Picking one of the crystals that contain magnesium by its elastic constant C12

The goal is an elastic constant C12 of 125 GPa, within 3 GPa, among 11 crystals that contain magnesium. The candidates are calculated one by one with MACE-MPA-0+D3(BJ) in MACE. The table below collects the formation energy for every candidate, taken from earlier calculations.

\begin{tabular}{lr}
\hline
candidate & formation energy (eV/atom) \\
\hline
MgH2O2 (P-3m1) & -1.9501 \\
Mg2Zn4Te3Se3 (P3m1) & -0.6637 \\
Mg2Zn5O7 (R3m) & -1.9280 \\
Mg2ZnTe2S (P3m1) & -0.7247 \\
Mg3ZnSi2O8 (P-3m1) & -2.7541 \\
MgZn4Te5 (R3m) & -0.4587 \\
Mg3Cd3Se5S (P3m1) & -0.9348 \\
MgTiO3 (R3c) & -3.1588 \\
LaMg2TaO6 (R-3) & -3.1172 \\
MgTiCdSnO6 (R3) & -2.3845 \\
Mg3ZnSe4 (P3m1) & -1.1019 \\
\hline
\end{tabular}

For crystals that contain magnesium, earlier results suggest that the formation energy and the elastic constant C12 mostly move in opposite directions, so those with a higher formation energy tend to have a lower elastic constant C12. This guides the choice. Starting with LaMg2TaO6, the elastic constant C12 is 115 GPa. Because the result is too low, we choose MgTiO3 next, whose formation energy of −3.1588 eV/atom is lower. Its value is 123 GPa. With this result the search is complete, as this crystal is the one we set out to find.